# Target lattice parameter a for SiS2 (P2_1/c): a search over pressure

At which pressure does the lattice parameter a of SiS2 (P2_1/c) come to 6.0134 Å, within 0.0200 Å? Calculations with rVV10, run in the unnamed code, are used to settle this. Calculations are limited to a fixed set of settings, namely 0, 2, 4 and 8 GPa.

A first calculation at 0 GPa yields 6.1642 Å. The value obtained so far is too high. Because pressure usually shortens the lattice parameters, the search moves to 2 GPa, which gives 6.0059 Å. With this, the target of 6.0134 Å is met within the tolerance, and no further runs are needed. If the results are interpolated, exactly 6.0134 Å corresponds to a setting of about 1.91 GPa.